This section determines the strain along [0001] under uniaxial stress at which the volume per atom of InGaZnO4 (R3m) reaches 11.597 Å³, within 0.010 Å³, using PBEsol calculations in VASP. Runs can be carried out at -3, -1.5, 0, +1.5 and +3 %, and at no other setting.

At 0 %, the initial run gives 11.710 Å³.

It is known that stretching a crystal usually gives it more volume. As the result so far is too high, the search moves to -3 %, where the value is 11.598 Å³. This satisfies the tolerance, which concludes the search.